Using PBE+U in VASP, we calculate the formation energy of 12 crystals that contain cobalt one by one until a value of −1.349 eV/atom, within 0.090 eV/atom, turns up.

For each candidate, the mean atomic mass is known in advance:

\begin{tabular}{lrr}
\hline
candidate & structure & mean atomic mass (u) \\
\hline
TlCo3O4 & I4/m & 56 \\
CoNi2SbO6 & R3 & 39 \\
NbCoF7 & P2\_1/m & 32 \\
LiTi2CoF11 & C2/m & 25 \\
Sr2VCo2F12 & P-1 & 34 \\
Fe2Co2Ru2O9 & P-3c1 & 38 \\
Cd3FeCoO6 & R-3c & 50 \\
Ba4Co6WO16 & I-4m2 & 50 \\
Tl6CoO4 & P4\_2/nmc & 123 \\
Na3Cr4Co5O16 & P1 & 30 \\
CoAg2PdF7 & Imma & 47 \\
Ti2CdCoO6 & Pmc2\_1 & 36 \\
\hline
\end{tabular}

Earlier results for crystals that contain cobalt show that those with a higher mean atomic mass mostly have a higher formation energy. We use this to guide the choice. The calculation for NbCoF7, our first candidate, gives a formation energy of −2.982 eV/atom. The result is below the target, which points to a crystal with a higher mean atomic mass. For TlCo3O4, with a mean atomic mass of 56 u, the value obtained is −1.013 eV/atom. The last value is too high. A lower mean atomic mass points to CoAg2PdF7, at 47 u, which gives −1.687 eV/atom. That's too low, so next is a crystal with a higher mean atomic mass: Cd3FeCoO6, at 50 u. It gives −1.337 eV/atom. This crystal meets the target, and the search ends after four runs.